## Finding the share of C replaced by Si at which NbC (rock salt) reaches a given density

I looked for the share of C replaced by Si at which the density of NbC (rock salt) comes to 7.94 g/cm³, within 0.09 g/cm³, using PET-OMAD-S in UPET. The available settings for runs are 0, 50, 75 and 100 %, and no others.

At 50 %, the first run gives 6.78 g/cm³.

The value is too low. With only one run the direction is unknown, so I tried 0 %, which gives 7.90 g/cm³.

That is close enough to 7.94 g/cm³, so no further runs are needed.